Which of 11 crystals that contain tellurium has a volume per atom of 29.989 Å³, within 0.300 Å³? We calculate the volume per atom for one candidate at a time, with r2SCAN in GPAW.

The mean atomic mass of every candidate is already known. The table lists it.

```
candidate            mean atomic mass (u)
CdCu2GeTe4 (I-4)                   102.82
CdCu2SiTe4 (I-42m)                  97.25
Li6SbPTe8 (Amm2)                    75.95
ZrTeH2O6 (R-3)                      31.68
In3CuSb2Te2 (P-4m2)                113.34
Ge2PbTe2Se (P3m1)                  114.44
ZnPb3Te4 (Cmmm)                    149.67
Ge2Bi2Te4S (Cm)                    122.85
MgZn2Te3 (P-3m1)                    89.64
ZnSnTe2 (R-3m)                     109.82
InCuTe2 (I-42d)                    108.39
```

Earlier results for crystals that contain tellurium show a pattern. Those with a higher mean atomic mass mostly have a larger volume per atom. This guides the choice of the next candidate.

We start with CdCu2GeTe4. The result is 28.612 Å³.

The result is below the target. We turn to a crystal with a higher mean atomic mass: InCuTe2, at 108.39 u. Its result is 30.178 Å³.

That matches the target of 29.989 Å³. The search ends here, after two runs.